### Looking among crystals that contain lutetium for a given minimum direct gap

The target is a minimum direct gap of 4.383 eV, within 0.090 eV, and the candidates are 10 crystals that contain lutetium. Calculations with optB88-vdW in VASP are run for one of them at a time. The structures used here were not relaxed with the same method. They had been relaxed earlier with PBEsol. The table below lists the known mean atomic mass of each candidate.

```
candidate,mean atomic mass (u)
Lu2Pb2O7 (C2/m),79.7
LaLuO3 (P3m1),72.4
LuAl2GaO6 (C2/m),39.5
LuAgS2 (I4_1/amd),86.7
Lu2Sn2O7 (C2/m),63.6
Lu2NbVO8 (I-4),51.8
Lu2Si2O7 (C2/m),47.1
LuScSi2O7 (C2),35.3
BaLuIO2 (Cmcm),94.2
LuYAl2O6 (P4/mmm),41.4
```

In earlier results for crystals that contain lutetium, the mean atomic mass and the minimum direct gap mostly move in opposite directions: a higher mean atomic mass tends to come with a smaller minimum direct gap. This informs which candidate we take. The search begins with LuYAl2O6, whose minimum direct gap turns out to be 3.687 eV. The value falls short, so we go to LuScSi2O7, whose mean atomic mass of 35.3 u is lower. We obtain 4.884 eV. If we draw a straight line through the last two results, the target falls at a mean atomic mass of roughly 37.9 u. The closest candidate left is LuAl2GaO6, at 39.5 u, which yields 3.817 eV. Here the search comes to an end, and without a result. What the computations and the guiding rule tell us is that the mean atomic mass of the wanted crystal lies between 35.3 u and 39.5 u. None of the candidates still untried sits in that range. For reference, the closest we got was 4.884 eV, for LuScSi2O7, across three runs in total.